The question here is at which strain along [010] under uniaxial stress the volume per atom of Si7Ge4Sn (Cm) reaches 22.77 Å³, within 0.02 Å³. We answer it with PBE calculations in the unnamed code. The available settings are limited to 0, +0.75, +1.5 and +2.25 %.

At 0 %, the first calculation yields 22.58 Å³. Our current value is too low, and stretching a crystal usually gives it more volume. The search therefore moves to +0.75 %, which gives 22.68 Å³.

A linear estimate from the last two runs points to about +1.42 %. The nearest setting we can use is +1.5 %, and it gives 22.78 Å³. This is close enough to the target, and no further runs are needed.